Target: a minimum direct gap of 2.25 eV ± 0.01 eV for AlB3N4 (P-6m2). The setting varied is pressure, and each run is an optB86b-vdW calculation in VASP 6.6.1. The available settings are limited to 0, 0.5, 1 and 1.5 GPa.

Run 1 is at 0.5 GPa and gives 2.31 eV. As the result exceeds the target and one run cannot indicate the way to go, a further calculation is done at 1.5 GPa, with a result of 2.20 eV. From a linear estimate the target should lie at roughly 1.05 GPa. The run is made at 1 GPa, the closest available setting, and returns 2.25 eV. The value is accepted, being within the tolerance, and the search ends.